I want to know at which pressure the lattice parameter c of GeSb2S4 (I-4m2) comes to 10.8936 Å, within 0.0070 Å. To find out, I run PBE calculations in CP2K. I can only run the calculation at the following settings: 0, 0.5, 1, 1.5 and 2 GPa.

I start with a run at 0 GPa and obtain 10.9349 Å. My result is too high at this point. Since pressure usually shortens the lattice parameters, the next setting should be 1 GPa. It gives 10.8606 Å. Fitting a straight line through the two latest runs, I estimate 0.56 GPa. At 0.5 GPa, the closest setting available, the value is 10.8970 Å. That is close enough to the target of 10.8936 Å, and I stop after three runs.

Here, in the order in which I made them, are all the runs discussed so far.

| pressure (GPa) | c (Å) |
|---|---|
| 0 | 10.9349 |
| 1 | 10.8606 |
| 0.5 | 10.8970 |